The in-plane stress of ZrTiPd2Si4 (Pm) depends on the biaxial strain in the (001) plane, and the task is to find the setting at which it equals 2.552 GPa within 0.300 GPa. All calculations use PBEsol in VASP. It should be kept in mind that the runs are restricted to the settings -1.5, -0.75, +0.75 and +1.5 %.

The search begins at −1.5 %, where the result is −2.790 GPa. More stretching needs more tensile stress, as is known from physics. With the current value too low, this fixes the side on which the next setting lies, and +0.75 % was therefore run. Its result was 1.331 GPa. Drawing a straight line through the last two runs places the target near +1.42 %. The closest setting that can be used is +1.5 %, and there the result is 2.643 GPa. With this result the target of 2.552 GPa is met within the tolerance, and the search ends.